Searching among crystals that contain molybdenum for a crystal with a chosen formation energy

Calculations at the PBE+D3(BJ) level in VASP 6.6.1 are used here to find, one by one, which of 9 crystals that contain molybdenum has a formation energy of -0.839 eV/atom, within 0.040 eV/atom. From earlier calculations, volume per atom is already known for each candidate:

| candidate | structure | volume per atom (Å³) |
|---|---|---|
| TaMo3Se4S4 | P3m1 | 18.86 |
| NbMoS4 | P-6m2 | 17.93 |
| Mo4Se3S5 | P3m1 | 18.14 |
| W3MoTe8 | Pmm2 | 24.24 |
| MoAsI | Pnma | 22.16 |
| W2Mo2Te3S5 | Cm | 20.80 |
| Hf2Mo2Te3Se5 | P3m1 | 23.30 |
| TaMoP2Cl2 | P-6m2 | 17.31 |
| WMo3S8 | Pmm2 | 17.30 |

Guiding the choice is a rule from earlier results for crystals that contain molybdenum: a larger volume per atom mostly comes with a higher formation energy.

A first calculation on Hf2Mo2Te3Se5 yields -0.672 eV/atom.

Since the result is above the target, W2Mo2Te3S5 is chosen next for its smaller volume per atom of 20.80 Å³. Its result is -0.637 eV/atom.

Contrary to the rule of thumb, the value for W2Mo2Te3S5 lies further off, so volume per atom does not settle everything. The search goes on from here. Since the result is too high, TaMo3Se4S4 is chosen next for its smaller volume per atom of 18.86 Å³, and it gives -0.858 eV/atom.

Here the result is within the tolerance around the target -0.839 eV/atom, so this is the crystal sought.